At which shear strain between [100] and [001] does BaSrZr2O6 (P4/mmm) reach a mean nearest-neighbour distance of 2.2583 Å, within 0.0005 Å? We settle this with r2SCAN calculations done in VASP. We can run the calculation at 0, +1.8, +3.6 and +5.4 %, but not at settings between these values.

At 0 %, the starting point, the result is 2.2605 Å. The first run already used the setting at the end of the range, and its value came out too high. Only settings on one side remain, so the next run used +3.6 %, which gave 2.2548 Å.

Drawing a straight line through the last two results puts the target at roughly +1.4 %. The next run was therefore at +1.8 %, the nearest available setting, and gives 2.2584 Å. This lies close enough to the target value of 2.2583 Å, so no further runs are needed.

For reference, all of these runs are collected in the following table in the order they were carried out.

| strain (%) | mean nearest-neighbour distance (Å) |
|---|---|
| 0 | 2.2605 |
| 3.6 | 2.2548 |
| 1.8 | 2.2584 |